This memo sets out a search for the pressure giving AlPd3Pb2Br2 (Imm2) a volume per atom of 23.2 Å³ within 0.1 Å³, using rev-vdW-DF2 calculations in VASP. Only the settings 0, 1.5, 3 and 4.5 GPa are available for calculation.

We began at 0 GPa, which gives 24.4 Å³.

Because pressure lowers the volume per atom, a value that is too high points towards 1.5 GPa. That setting is run next and yields 23.2 Å³. The result is within tolerance of the target of 23.2 Å³, and the search closes here.